Which of these 11 crystals that contain gallium has a band gap of 1.05 eV, within 0.06 eV? We calculate the band gap for one candidate at a time, using r2SCAN+D3(BJ) in GPAW. Each candidate's formation energy is known from earlier calculations, as shown in this table:

| candidate | structure | formation energy (eV/atom) |
|---|---|---|
| Ga2TeSe | P-3m1 | −0.5284 |
| GaInSe2 | P-3m1 | −0.6520 |
| AlGaSeS | P3m1 | −0.8401 |
| Ga8Se7S | Pm | −0.7033 |
| Ga4TeSe3 | P3m1 | −0.5998 |
| Li3Ga2 | R-3m | −0.3677 |
| NbGaTe2Se2 | P-6m2 | −0.3209 |
| Ga3InTe4 | P3m1 | −0.4193 |
| GaTe | C2/m | −0.4306 |
| Ga2SeS | R3m | −0.7516 |
| TaGaSe2S2 | Pm | −0.8358 |

Here is a helpful pattern from earlier results: among crystals that contain gallium, the band gap mostly falls as the formation energy rises. So we let the formation energy guide our choice.

First we calculate Ga3InTe4 and get a band gap of 0.69 eV.

That is too low, so next we try a crystal with a lower formation energy: Ga2TeSe, whose formation energy is −0.5284 eV/atom. It gives 0.97 eV.

A linear estimate based on the last two results points to a formation energy of about −0.5596 eV/atom. We pick Ga4TeSe3, whose formation energy of −0.5998 eV/atom is nearest among the remaining crystals, and get 1.04 eV.

So this is the crystal we were looking for, and the search stops here after three runs.